Our question concerns ZnPt2Sn (F-43m): for which pressure is its mean nearest-neighbour distance equal to 2.79 Å, within a tolerance of 0.01 Å? We answer it by calculation, using CP2K with rev-vdW-DF2. The available settings are limited to 0, 4, 8, 12 and 16 GPa, and the answer must be sought among these.

At 16 GPa, the calculated value is 2.73 Å.
Our result is too low, and we use what is known to decide the next step. As pressure usually brings the atoms closer together, the appropriate setting is 8 GPa. With it we obtain 2.77 Å.
The last two runs define a straight line, which crosses the target at approximately 4.0 GPa. At the nearest available setting, 4 GPa, we obtain 2.79 Å.
Since this value is close enough to the target of 2.79 Å, the search is complete. It took three runs.

The following table summarizes the runs discussed so far, arranged in the sequence in which they were performed.

| pressure (GPa) | mean nearest-neighbour distance (Å) |
|---|---|
| 16 | 2.73 |
| 8 | 2.77 |
| 4 | 2.79 |